Which of 12 point defects in crystals that contain vanadium has a substitution energy of 1.94 eV, within 0.10 eV? The substitution energy is calculated with PET-MAD-S 1.6 in UPET, one candidate at a time.

Each candidate's change in volume per atom, as found in earlier calculations, appears in the table below.

| candidate | crystal structure | defect | change in volume (%) |
|---|---|---|---|
| VAlC2 | R3m | Pb-doped, cell of 28 atoms | 3.272 |
| ZrV2 | cubic Laves | Sc-doped, cell of 24 atoms | 0.183 |
| Ti3VSi4 | Pmmm | Ta-doped, cell of 32 atoms | 0.482 |
| VC | rock salt | N-doped, cell of 32 atoms | −0.102 |
| VMn | CsCl type | In-doped, cell of 32 atoms | 1.587 |
| TaVC2 | R-3m | Ti-doped, cell of 28 atoms | −0.795 |
| TaV2 | cubic Laves | Zr-doped, cell of 24 atoms | 1.315 |
| V2CN | P4/mmm | B-doped, cell of 32 atoms | 0.459 |
| V | bcc | Pb-doped, cell of 54 atoms | 1.533 |
| VIr | P4/mmm | W-doped, cell of 32 atoms | 0.777 |
| V3Ge | Pm-3n | In-doped, cell of 32 atoms | 1.813 |
| ZrVN2 | P-3m1 | Ti-doped, −4.5% biaxial strain in the (0001) plane, cell of 36 atoms | −0.708 |

Earlier results for point defects in crystals that contain vanadium show that those with a larger change in volume per atom mostly have a higher substitution energy. This guides the choice among the candidates. For the first candidate, Pb-doped V, the substitution energy comes out as 0.40 eV. To raise the result, a crystal with a larger change in volume per atom is taken: Pb-doped VAlC2 (3.272 %). Its result is 2.88 eV. This is too high, so the next candidate has a smaller change in volume per atom: In-doped V3Ge, at 1.813 %. It gives 1.93 eV. The result lies within the tolerance, so this crystal is the one sought. The search took three runs.